This section locates, by PBE calculations in Quantum ESPRESSO 7.5, the strain along [100] under uniaxial stress for which the minimum direct gap of TiGeO4 (Pmmm) equals 1.403 eV within 0.010 eV. Calculations are available only at -2, -1, 0, +1 and +2 %.

Starting at 0 %, we obtain 1.337 eV.

A single run leaves the direction open, and the value is below the target. We therefore calculate at +1 % as well and obtain 1.273 eV.

A straight line through the last two runs reaches the target at about -1.0 %. The nearest available setting, -1 %, gives 1.401 eV.

The target of 1.403 eV is thus met within the tolerance, and the search stops here.

For reference, the table gives all runs in the sequence in which they were performed.

```
strain (%)  minimum direct gap (eV)
0                             1.337
1                             1.273
-1                            1.401
```